Tuning the surface energy of TiAlCoRu (F-43m) by thickness of a film with (110) faces

The aim is to find the thickness of a film with (110) faces that brings the surface energy of TiAlCoRu (F-43m) to 2.753 J/m², to within 0.009 J/m². Each run is a calculation with PBEsol in the unnamed code. Calculations are available only at 4.2, 6.3, 8.3 and 10.4 Å.

A first run at 6.3 Å yields 2.715 J/m². This is below the target. One run does not show which way to go, so a second run is made at 4.2 Å. It gives 2.570 J/m². The direction was wrong, so the search turns around to 8.3 Å. It gives 2.720 J/m². The last step helped but fell short, so 10.4 Å, further on, comes next. It yields 2.749 J/m². The target is reached within the tolerance, and the search finishes here.